We seek the strain along [1-100] under uniaxial stress at which the band gap of WMoTe2Se2 (P-6m2) reaches 0.54 eV within 0.01 eV, using calculations with PBE+rVV10L in VASP. Prior to these calculations, the structures were relaxed with rVV10. Computations were restricted to 0, +0.75, +1.5 and +2.25 %.

The calculation at 0 % comes first and gives 0.68 eV.

The value from the first run, made at an extreme setting, exceeds the target. The search therefore moves to the settings on one side, starting with +1.5 %, which gives 0.60 eV.

From a straight line through the last two results, the target lies at about +2.62 %. We run at +2.25 %, the nearest setting available, and obtain 0.54 eV.

The target of 0.54 eV is thus met within tolerance, after three runs.